Goal: find the biaxial strain in the (0001) plane at which the band gap of Mg2ZnO3 (P-3m1) reaches 3.022 eV, within 0.009 eV. We run LDA calculations in ABINIT 10.8.3. Before these calculations, another method, PBEsol, relaxes the crystal structures. The only settings we can calculate are -0.75, 0, +0.75 and +1.5 %.

At +0.75 % the calculation returns 3.080 eV.

Too high so far, and the direction is unclear from a single run. We add a run at −0.75 %: 3.192 eV.

Drawing a straight line through the last two points puts the target near +1.53 %. At +1.5 %, the nearest option, we obtain 3.019 eV.

This meets the target of 3.022 eV, so no further runs are needed.